# Value of the pressure for a chosen effective hole mass in NaNbSb2O6 (P4mm)

Calculations with PBE+D3(BJ) in GPAW are used to find the pressure that brings the effective hole mass of NaNbSb2O6 (P4mm) to 1.086 mₑ, within 0.006 mₑ. Calculations are available only at the following settings: 0, 1, 2 and 4 GPa.

The run at 0 GPa comes first and gives 1.125 mₑ.

A value that is too high at an extreme setting leaves one direction open. The search moves to 1 GPa, which gives 1.087 mₑ. With this value inside the tolerance, the search is complete after two runs.